The question is at which share of Se replaced by Te the formation energy of GaIn5Se6 (single layer) reaches -0.3409 eV/atom, within 0.0100 eV/atom. Calculations with AM05 in SIESTA 5.4.2 provide the answer. Calculations are available only at 0, 33.3, 66.7, 83.3 and 100 %, so the search is confined to these settings.

Starting at 66.7 %, the calculation gives -0.3870 eV/atom. The value is too low, but the direction of the required change is not yet known. A calculation at 0 % gives -0.5329 eV/atom. Drawing a straight line through the last two points suggests a setting of about 88 %. The calculation at 83.3 %, the nearest possible value, gives -0.3418 eV/atom. This is close enough to the target of -0.3409 eV/atom, and the search ended after three runs.